This search looks for the biaxial strain in the (111) plane that brings the volume per atom of BaCaTi2O6 (Fm-3m) to 12.14 Å³ within 0.03 Å³. All runs use rigid-ion Morse in LAMMPS. At present, the calculations can be carried out at -1.5, -0.75, 0, +0.75 and +1.5 % only.

The search begins at −0.75 %, which gives 12.02 Å³. At present the value is too low. Physics tells us that stretching a crystal usually gives it more volume, so +0.75 % comes next. Its result is 12.29 Å³. A straight line through the last two runs reaches the target at about −0.08 %. The nearest available setting is 0 %, which gives 12.16 Å³. This lies within the tolerance, so the search ends here.